# A chosen volume per atom for LuAuSn (P6_3mc), reached by varying the pressure

The target for LuAuSn (P6_3mc) is a volume per atom of 21.939 Å³, within 0.060 Å³. The setting to find is the pressure, and WC calculations in SIESTA 5.4.2 are used for it. The available settings are 0, 1.5, 3, 4.5 and 6 GPa, and no others.

The first run, at 0 GPa, gives 22.265 Å³.

The value so far is too high. Since pressure lowers the volume per atom, the next setting to try is 3 GPa. It gives 21.613 Å³.

The last two runs, joined by a straight line, point to about 1.5 GPa. So the next run is at 1.5 GPa, the nearest setting available, and it gives 21.918 Å³.

Close enough to the target of 21.939 Å³. The search ends after three runs.

The table below lists every run so far, earliest first.

```
pressure (GPa)  volume per atom (Å³)
0                             22.265
3                             21.613
1.5                           21.918
```